**Selecting from crystals of space group P3m1 by minimum direct gap**

Which of 13 crystals of space group P3m1 has a minimum direct gap of 1.384 eV, to within 0.040 eV? We calculate the minimum direct gap with PBE+D3 in GPAW, one candidate at a time. We take the structures as relaxed with PBE+D3(BJ), a separate method from the one behind the tabulated values. We already have the mean atomic mass for all candidates. These values are listed here.

| candidate | mean atomic mass (u) |
|---|---|
| Ga4TeSe2S | 75 |
| ZnSnS3 | 56 |
| Ag3AuI4 | 129 |
| In4Se3S | 91 |
| Al4Te2SeS | 59 |
| Ga4TeSe3 | 80 |
| Ga3InTeSe3 | 86 |
| Ga4Se3S | 68 |
| Al4Se3S | 47 |
| Ga4Te2SeS | 81 |
| Al4TeSe2S | 53 |
| Ag4I3Cl | 106 |
| Ga3InTe4 | 104 |

The choice is guided by what earlier results show for crystals of space group P3m1, namely that a higher mean atomic mass mostly comes with a smaller minimum direct gap.

For the first candidate, Ga4TeSe3, the calculation gives 0.455 eV. Since this falls short, we choose a candidate with a lower mean atomic mass, namely Al4Se3S (47 u). Its result is 2.215 eV. A linear estimate based on the last two results suggests a mean atomic mass of about 63 u. We therefore calculate Al4Te2SeS, whose mean atomic mass of 59 u is the nearest remaining, and find 1.310 eV. A straight line through the last two results puts the target at a mean atomic mass of about 58 u. Of the candidates left, ZnSnS3 comes nearest (56 u), and it gives 0.857 eV. The result for ZnSnS3 runs against the guide and away from the target, which shows that the mean atomic mass alone does not settle the matter. The search continues. To bring the value up, we pick Al4TeSe2S, whose mean atomic mass of 53 u is lower. This yields 1.367 eV. This is the crystal we were looking for, and the search ends here.